This search finds the biaxial strain in the (001) plane for which the volume per atom of CoGe (P2_13) equals 11.850 Å³ within 0.020 Å³. Calculations: r2SCAN, VASP. The available settings are -3.6, -2.4, -1.2 and 0 %. No other settings can be run.

First run: 0 %, giving 11.998 Å³. The value so far is too high. Since stretching a crystal usually gives it more volume, the next setting is -2.4 %. It gives 11.721 Å³. A straight line through the last two points gives about -1.3 %. The nearest available setting is -1.2 %. It yields 11.852 Å³. This is within the tolerance, so the search ends.